### Picking out one of the elemental crystals by its longitudinal speed of sound

Which of 10 elemental crystals has a longitudinal speed of sound of 4.946 km/s, within 0.200 km/s? To find out, we calculate the longitudinal speed of sound with r2SCAN in VASP, one candidate at a time. The following table gives, for each candidate, the mean nearest-neighbour distance found in earlier calculations.

```
candidate      mean nearest-neighbour distance (Å)
Al (hcp)                                     2.820
Te (P3_121)                                  2.834
Ge (diamond)                                 2.459
La (P6_3/mmc)                                3.724
La (fcc)                                     3.733
Rh (P6_3/mmc)                                2.691
Co (bcc)                                     2.424
C (diamond)                                  1.543
Ge (P4_32_12)                                2.487
Pt (fcc)                                     2.788
```

A useful guide here comes from earlier results for elemental crystals. In these, a larger mean nearest-neighbour distance is mostly found together with a lower longitudinal speed of sound, and we chose candidates accordingly.

First we calculate La (fcc), which gives 2.407 km/s. This is too low, so we next take a crystal with a smaller mean nearest-neighbour distance: Te, whose mean nearest-neighbour distance is 2.834 Å. It gives 2.320 km/s. With Te, the value went the wrong way, contrary to what the rule of thumb suggests. Evidently the mean nearest-neighbour distance alone does not decide the outcome. We carry on. Since we are below the target, we look for a smaller mean nearest-neighbour distance. For Ge (P4_32_12) it is 2.487 Å, and the result is 4.891 km/s. That matches the target of 4.946 km/s, and so this crystal is the one sought. The search took three runs in total.